## Searching crystals of two elements for a target density

Out of 9 crystals of two elements, we want one whose density comes to 2.50 g/cm³, with a tolerance of 0.30 g/cm³. The density is computed with PBE in GPAW 26.7.0, one candidate after another. Each candidate comes with a known mean atomic mass, listed below.

```
candidate         mean atomic mass (u)
AlN (wurtzite)                    20.5
LiHg (CsCl type)                 103.8
CdO (wurtzite)                    64.2
InTe (rock salt)                 121.2
InPd (CsCl type)                 110.6
TiS2 (CdI2 type)                  37.3
CdO (rock salt)                   64.2
AgI (rock salt)                  117.4
SiO2 (I-42d)                      20.0
```

The choice is guided by what earlier results show for crystals of two elements: where the mean atomic mass is higher, the density is mostly higher as well.

1. For LiHg, the first crystal we try, the result is 9.07 g/cm³.
2. To bring the result down, we choose SiO2, whose mean atomic mass of 20.0 u is lower. Its result is 2.15 g/cm³.
3. A linear estimate from the last two results points to a mean atomic mass of roughly 24.2 u. The closest candidate left is AlN, at 20.5 u, which gives 3.18 g/cm³.

After three runs, the search ends without a match. Going by the results so far and the rule we used to choose candidates, the crystal we want should have a mean atomic mass between 20.0 u and 20.5 u, but none of the untried candidates falls in that range. The closest result was the one for SiO2, at 2.15 g/cm³.